It was to be found which of 14 crystals that contain copper reaches a maximum zone-centre phonon frequency without LO shift of 486 cm⁻¹, within 20 cm⁻¹. For this, the candidates were calculated one at a time with PBE, using CP2K.

Earlier calculations have already provided the volume per atom of every candidate. These values are listed here:

```
candidate,structure,volume per atom (Å³)
AlCuTe2,I-42d,28.548
CaCu2PbSe4,P4/mmm,24.322
HfZnCu2Se4,I-42m,23.766
Li2CuSn,Heusler,16.109
Al3CuPt,P3m1,15.833
CuRhO2,R-3m,12.206
Al4CuRh,Cmmm,16.801
SrCuSb,half-Heusler,26.742
Al2CuIr,P4/mmm,13.553
LiCuHBr,R3m,17.267
Al2CuRh,P4/mmm,13.531
Ca2CuAsO4,P4/mmm,13.102
Al2CuAg,P-3m1,17.356
AlCu,CsCl type,13.496
```

Earlier results for crystals that contain copper show that those with a larger volume per atom mostly have a lower maximum zone-centre phonon frequency without LO shift, and this was used to guide the choice of candidates.

The first calculation was done for HfZnCu2Se4 and gave a maximum zone-centre phonon frequency without LO shift of 228 cm⁻¹.

Too low, so the search moved to a smaller volume per atom, choosing Al2CuAg at 17.356 Å³. It gave 264 cm⁻¹.

To bring the result up, Al2CuIr was taken next, as its volume per atom of 13.553 Å³ is smaller. It gave 379 cm⁻¹.

Too low a result was obtained, and the next candidate, CuRhO2, was picked for its smaller volume per atom of 12.206 Å³. Its result is 653 cm⁻¹.

By a linear estimate through the last two results, the target lies at a volume per atom of about 13.027 Å³. Among the remaining candidates, Ca2CuAsO4 is closest, at 13.102 Å³, and gave 476 cm⁻¹.

With this value the target of 486 cm⁻¹ is reached within the tolerance, and this crystal was taken as the answer after five runs.